At which thickness of a film with (110) faces does the ionisation energy of BN (zinc blende) reach 6.64 eV, within 0.01 eV? I answer this question with PBE calculations in Quantum ESPRESSO. The settings at which I am able to carry out runs are 5.1, 7.7, 10.3 and 12.8 Å.

I begin at 5.1 Å, which gives 6.46 eV. Since I began at an extreme setting and the value was too low, every remaining candidate lies on one side of it. I therefore move to 10.3 Å and obtain 6.63 eV. That meets the tolerance, and the search is complete.